**Finding the share of Cl replaced by Br that gives CsPbCl3 (cubic perovskite) a chosen formation energy**

We want the formation energy of CsPbCl3 (cubic perovskite) at −1.43 eV/atom, within 0.01 eV/atom. Calculations with PET-OMAD-S in UPET 0.3.1 tell us which share of Cl replaced by Br achieves this. We restrict the search to 0, 33.3, 66.7 and 100 %, since these are the only settings at which a run is possible.

We begin at 100 %, which gives −1.39 eV/atom. Our first choice is the setting at one end of the range, and the result is too high. Only one side is left to search. We continue with 66.7 %, which gives −1.44 eV/atom. We are now within the tolerance, so no further run is needed. The search takes two runs in total. For exactly −1.43 eV/atom, interpolation between the runs suggests about 73.4 %.